At which strain along the line at right angles to a shortest lattice vector under uniaxial stress does the minimum direct gap of MoTe2 (single layer) reach 1.19 eV, within 0.01 eV? Calculations with LDA in the unnamed plane-wave code answer this. We are restricted to the settings 0, +1.5, +3 and +4.5 %, since these are the only ones for which calculations can be run.

The first run, at 0 %, gives 1.24 eV.

The first run used a setting at one end of the available range, and its value came out too high. Only the settings on one side of it therefore remain, and the next is +1.5 %, which gives 1.19 eV.

The result meets the target of 1.19 eV within the tolerance, which ends the search after two runs.